Target: a band gap of 3.99 eV, within 0.20 eV, among 15 crystals that contain chlorine. Each candidate is calculated in turn with r2SCAN in GPAW. Earlier calculations give the following values of formation energy for the candidates.

| candidate | formation energy (eV/atom) |
|---|---|
| CsCl (rock salt) | -2.2455 |
| Cs2BrCl (R-3m) | -2.1834 |
| Ag2BrCl (P3m1) | -0.5431 |
| K2AuSbCl6 (Fm-3m) | -1.2831 |
| Ba2NCl (R-3m) | -1.5581 |
| Cs2BrCl (Heusler) | -2.1847 |
| CsAu2Cl3 (Cmcm) | -0.8338 |
| Cs2CdPbBr3Cl3 (Pmmm) | -1.6821 |
| Mg4Cl5F3 (P-43m) | -2.3073 |
| K2InAuCl6 (Fm-3m) | -1.4434 |
| Li5PS4Cl2 (Amm2) | -1.4008 |
| CsRbSnI5Cl (Imm2) | -1.2986 |
| CsCdCl3 (cubic perovskite) | -1.7921 |
| K5Br2Cl3 (C2/m) | -2.1737 |
| Cs3P2Br7Cl2 (Cm) | -1.2936 |

Earlier results for crystals that contain chlorine show that those with a higher formation energy mostly have a smaller band gap. This was used to guide the choice. The first candidate is CsCdCl3, with a band gap of 2.46 eV. The value lies below the target. A lower formation energy is therefore sought, and Cs2BrCl (Heusler), at -2.1847 eV/atom, gives 5.56 eV. A straight line through the last two points meets the target at a formation energy of about -1.9859 eV/atom. K5Br2Cl3 is taken as nearest, at -2.1737 eV/atom, and gives 5.28 eV. The search ends without a match. From the results so far and the rule of the search, the wanted crystal should have a formation energy between -2.1737 eV/atom and -1.7921 eV/atom, but none of the untried candidates falls in that range. The closest result was that of K5Br2Cl3, at 5.28 eV.